To find out at which pressure the density of NaCoO2 (R-3m) equals 5.13 g/cm³ within 0.03 g/cm³, a series of MACE-MPA-0 runs was made in MACE. The available runs cover 0, 5, 10, 15 and 20 GPa, and nothing in between or beyond.

A first calculation at 5 GPa comes out at 4.96 g/cm³. So far the result is too low. We know that pressure raises the density, so the search moves to 10 GPa. That run gives 5.14 g/cm³. This is close enough to the target of 5.13 g/cm³, and the search ends after two runs. Between the runs, an interpolated estimate for exactly 5.13 g/cm³ is about 9.72 GPa.